At which biaxial strain in the (0001) plane does GaInO3 (R3c) attain a mean nearest-neighbour distance of 1.987 Å, to within 0.002 Å? This was determined from PBE calculations performed with VASP 6.6.1. Calculations are available only at the following settings: -1.5, 0, +1.5 and +3 %.

At 0 %, the calculation gives 2.001 Å. It is known that stretching a crystal usually moves its atoms apart. As the value so far was too high, the search moved to -1.5 %, where the result was 1.988 Å. This lies within the tolerance of the target value, and the search therefore stops here.